Problem: which of 10 crystals that contain gallium has a mean nearest-neighbour distance of 1.905 Å, within 0.020 Å? We calculate the mean nearest-neighbour distance one candidate at a time, with PBE+D4 in VASP. The following table lists the mean atomic mass of each candidate, which is known beforehand.

| candidate | mean atomic mass (u) |
|---|---|
| GaSb (wurtzite) | 96 |
| Ga2SeS (P-6m2) | 63 |
| AlGaIn2Se6 (P-6m2) | 80 |
| GaP (zinc blende) | 50 |
| GaB3As4 (P-43m) | 50 |
| GaInAsP (I2_12_12_1) | 73 |
| AlGa2As3 (P3m1) | 65 |
| Ga3InAs2P2 (Fmm2) | 67 |
| GaAl3N4 (P-4m2) | 26 |
| GaSe (rock salt) | 74 |

Earlier results for crystals that contain gallium show a trend. Those with a higher mean atomic mass mostly have a larger mean nearest-neighbour distance. We use this to guide the choice.

A first calculation for GaP yields a mean nearest-neighbour distance of 2.352 Å. The last result lies above the target. We pick GaAl3N4, since its mean atomic mass of 26 u is lower. Its result is 1.898 Å. The value matches the target within the tolerance. This crystal is the one sought, found after two runs.